### A worked search: matching a target bulk modulus among crystals that contain strontium

Our question: among 16 crystals that contain strontium, which one has a bulk modulus of 98.5 GPa, to within 6.0 GPa? Each candidate is calculated separately with PBE in the unnamed code. From earlier calculations, we already know the formation energy of each candidate. They are listed here.

```
candidate     structure  formation energy (eV/atom)
SrAl2GaSi         P-3m1                      -0.231
SrCaSn2O6        P4/mmm                      -2.095
Sr3LiTaO6          R-3c                      -2.824
SrWO4          I4_1/amd                      -2.670
BaSrSi4           P-3m1                      -0.365
BaSrPb2O6          Cmmm                      -1.657
Sr4Sn2BiSbP4       I4mm                      -0.722
SrCd3O4           Pm-3m                      -1.412
Ba2SrTi3O9        P-3m1                      -3.104
Sr2SnBiP2          P4mm                      -0.704
Ba3Sr             Fm-3m                       0.004
BaSr3             Fm-3m                       0.006
Sr2HfPbO6         Fm-3m                      -2.437
SrHfO3           P4/mbm                      -3.317
SrEu3O4           Pm-3m                      -2.760
SrZrAg2S4          Cmm2                      -1.116
```

Earlier results tell us something helpful about crystals that contain strontium: those with a higher formation energy mostly have a lower bulk modulus. We let this guide the search. First up is Sr4Sn2BiSbP4, for which we obtain 42.3 GPa. To bring the value up toward the target, we try BaSrPb2O6, with a lower formation energy of -1.657 eV/atom. The result is 101.6 GPa. After two runs, we have our answer: BaSrPb2O6, with 101.6 GPa, meets the target of 98.5 GPa.